At which thickness of a film with (100) faces does the work function of RhO2 (rutile) reach 6.33 eV, within 0.01 eV? This question is answered by calculations with PBEsol in VASP 6.6.1. The setup permits calculations at 4.5, 6.7, 8.9 and 11.2 Å, and no other values can be chosen.

The first run, at 8.9 Å, gives 6.36 eV. Too high so far. To find out which way the value moves, we try 6.7 Å and obtain 6.33 eV. This agrees with the target of 6.33 eV within the tolerance, which concludes the search after two runs.